## TaAg4 (I4/m): bulk modulus controlled by share of Ag replaced by Pt

Question: at which share of Ag replaced by Pt does the bulk modulus of TaAg4 (I4/m) reach 269.8 GPa, within 8.0 GPa? Calculations with PBEsol in the unnamed plane-wave code answer it. Runs are possible only at the following settings: 0, 25, 50, 75 and 100 %.

A first run at 75 % yields 245.2 GPa. Too low. With one run the direction is unknown, so a second run is made at 25 %. It gives 171.5 GPa. A linear estimate from the last two runs gives about 92 %. The next run uses the nearest setting, 100 %, and gives 287.2 GPa. Neither 75 % nor 100 %, which are neighbours, gives a result within the tolerance of the target, although 269.8 GPa lies between their results. The best is 100 % at 287.2 GPa. Interpolating linearly gives about 90 % for the target.